Calculations with PET-OMat-S, carried out in UPET, are used to find the strain along [001] under uniaxial stress at which Ta2NbC3 (C2/m) has a volume per atom of 11.383 Å³, to within 0.006 Å³. At settings other than 0, +0.8, +1.6 and +2.4 %, no runs could be done.

At 0 %, the first calculation yields 11.298 Å³. It is known that stretching a crystal usually gives it more volume. With the current value too low, the search therefore moves to +1.6 %, where the result is 11.380 Å³. With this value the tolerance is met, and the search is complete.